The question: at which pressure does the lattice parameter a of La2ScTiO6 (P4/mmm) reach 4.0042 Å, within 0.0030 Å? Calculations with PBE in VASP answer it. Only the settings 0, 2, 4 and 8 GPa are open to us.

The search starts at 0 GPa, which gives 4.0212 Å.

At this point the value is too high. A known fact helps here: pressure usually shortens the lattice parameters. It points the search toward 4 GPa. The value for 4 GPa is 3.9895 Å.

By a linear estimate, the target lies at about 2.1 GPa. The nearest setting available is 2 GPa, which yields 4.0050 Å.

This meets the target within the tolerance. The search took three runs.

The table lists every run described above, in the order in which it was made.

```
pressure (GPa)   a (Å)
0               4.0212
4               3.9895
2               4.0050
```